### Tuning the minimum optical phonon frequency of Sr2H2BrCl (P4mm) by pressure

The target was a minimum optical phonon frequency of 105.09 cm⁻¹ for Sr2H2BrCl (P4mm), with a tolerance of 1.00 cm⁻¹, and the setting to find was the pressure. All runs used PBEsol in Quantum ESPRESSO 7.5. Runs were possible at 0, 4, 8, 12 and 16 GPa and at no other settings.

The starting point was 0 GPa, and the run there gave 90.45 cm⁻¹. The result from the first run, made at an end setting, was too low. Because no setting existed past that end, the search could only continue in one direction, and 8 GPa gave 105.51 cm⁻¹. That was within the tolerance of the target, so the search stopped there.